# A target effective electron mass among crystals that contain zinc

An effective electron mass of 0.294 mₑ, within 0.007 mₑ, is the target for a search among 9 crystals that contain zinc. Each candidate is calculated in turn with LAK in VASP 6.6.1. The crystal structures had been relaxed beforehand with r2SCAN. The band gap of each candidate is known from earlier calculations and is listed below.

\begin{tabular}{lr}
\hline
candidate & band gap (eV) \\
\hline
Zn2SnO4 (Pbam) & 2.238 \\
ZnPb2S3 (Immm) & 0.698 \\
ZnCdHg2Te4 (Pmm2) & 0.440 \\
Mg3Zn5O8 (Pm) & 2.299 \\
Hf4ZnCdO10 (Amm2) & 4.170 \\
CaZn5O6 (P3m1) & 1.405 \\
Mg2Zn2SiGeO8 (Cm) & 2.972 \\
Zn4CdO5 (I-4m2) & 0.911 \\
CaZn3O4 (Cm) & 1.959 \\
\hline
\end{tabular}

A trend is known from earlier results for crystals that contain zinc: a larger band gap mostly goes with a larger effective electron mass. It is applied here to guide the choice.

For CaZn3O4, the first candidate, an effective electron mass of 0.265 mₑ is obtained. With the result too low, Mg3Zn5O8 is calculated next, as its band gap of 2.299 eV is larger. The value obtained is 0.290 mₑ. This is the crystal that was looked for. The search is concluded after two runs.